Goal: find, among 13 films with (11-20) faces, a crystal with an ionisation energy of 5.34 eV, within 0.10 eV. We run LDA in SIESTA 5.4.2 on one candidate at a time. From earlier calculations we already know the band gap for every candidate. The table lists them.

\begin{tabular}{lrrr}
\hline
candidate & crystal structure & film & band gap (eV) \\
\hline
Al2Ga4Sb3As3(11-20) & – & 8 Å, Sb at the surface & 0.56 \\
Pb2TeSe(11-20) & R-3m & 4.4 Å & 1.29 \\
MgPbTeSe(11-20) & R3m & 8.5 Å & 1.37 \\
Ge3Sn(11-20) & R3m & 6.3 Å, H-capped & 1.04 \\
MgCdTeS(11-20) & R3m & 6.5 Å & 1.99 \\
ScN(11-20) & P6\_3/mmc & 9.2 Å & 0.68 \\
NaBiF4(11-20) & R-3m & 4.0 Å & 4.23 \\
In2SbP(11-20) & P3m1 & 4.3 Å & 1.57 \\
MgCdS2(11-20) & P3m1 & 4.0 Å & 3.11 \\
ScInN2(11-20) & P3m1 & 7.1 Å & 1.45 \\
Zn2CdSe3(11-20) & P3m1 & 4.0 Å & 2.51 \\
Zr2AuIrSn2(11-20) & R3m & 4.5 Å & 0.19 \\
In2CO(11-20) & P-6m2 & 3.9 Å & 0.20 \\
\hline
\end{tabular}

In films with (11-20) faces, the trend from earlier results is that the ionisation energy is mostly higher where the band gap is larger. We'll let that guide the choice. First up is Pb2TeSe(11-20): 4.93 eV. This is too low. A crystal with a larger band gap is next. This is In2SbP(11-20), with a band gap of 1.57 eV. It gives 5.30 eV. So this is the crystal we were looking for.